The aim is to find the strain along [1-100] under uniaxial stress at which CdCl2 (R-3m) has a volume per atom of 24.943 Å³, within 0.010 Å³. Each run is a PBE+D3(BJ) calculation in VASP. Only the settings -1.5, -0.75, 0, +0.75 and +1.5 % are available for runs.

Run 1, at 0 %: 25.009 Å³.

The search moves to -1.5 %, because the value is too high and stretching a crystal usually gives it more volume. At -1.5 % the result is 24.887 Å³.

From the last two runs, a linear estimate gives roughly -0.81 %. The closest setting that can be used is -0.75 %. It yields 24.950 Å³.

That meets the target of 24.943 Å³. Search complete.